## A wanted strain normal to the plane for ZnCr2O4 (spinel) by adjusting the biaxial strain in the (001) plane

The aim is the biaxial strain in the (001) plane at which ZnCr2O4 (spinel) has a strain normal to the plane of 1.3 %, to within 0.3 %. Calculations use r2SCAN in the unnamed plane-wave code. Only the settings -2.4, -1.2, +1.2 and +2.4 % are available for calculation, and no values in between can be run.

First, −2.4 %: the run gives 2.6 %. It is known that a crystal that is stretched in a plane usually gets thinner across it. Because the current value is too high, the next run used −1.2 % and obtained 1.3 %. That result is within the tolerance, and the search stops after two runs.